The aim is to identify, among 16 crystals with the Heusler structure that contain silver, a crystal whose lattice parameter a is 6.218 Å within 0.040 Å. Calculations with MACE-MPA-0 in MACE 0.3.16 are performed on one candidate at a time. The candidates and their known values of the mean atomic mass are presented in the following table.

| candidate | mean atomic mass (u) |
|---|---|
| LiZn2Ag | 61.4 |
| Sc2AgAu | 98.7 |
| CoAg2Bi | 120.9 |
| TmInAg2 | 124.9 |
| Ba2AgSb | 126.1 |
| TbGaAg2 | 111.1 |
| Cu2AgSn | 88.4 |
| LiAlAg2 | 62.4 |
| Ag2AuSn | 132.9 |
| Mg2AgAu | 88.4 |
| LiCdAg2 | 83.8 |
| ScAlAg2 | 71.9 |
| Ga2AgAu | 111.1 |
| AgAuHg2 | 176.5 |
| AlCoAg2 | 75.4 |
| LaInAg2 | 117.4 |

Among crystals with the Heusler structure that contain silver, previous calculations indicate that a higher mean atomic mass generally accompanies a larger lattice parameter a. The search is directed accordingly.

The first candidate is AgAuHg2, and its lattice parameter a comes out at 6.873 Å. The value lies above the target. The next candidate is therefore Ag2AuSn, with a lower mean atomic mass of 132.9 u, and its calculation yields 6.790 Å. This result is too high, so a crystal with a lower mean atomic mass is taken next: Sc2AgAu, whose mean atomic mass is 98.7 u. It gives 6.846 Å. The result for Sc2AgAu moved away from the target, contrary to the rule of thumb, which shows that the mean atomic mass does not determine the outcome alone. The search continues nonetheless. As the result is too high, LiAlAg2 is chosen next, its mean atomic mass of 62.4 u being lower. It produces 6.336 Å. Because this value is above the target, the next calculation concerns LiZn2Ag, whose mean atomic mass is lower, at 61.4 u. It returns 6.258 Å. With this value the search is complete, as this crystal meets the requirement.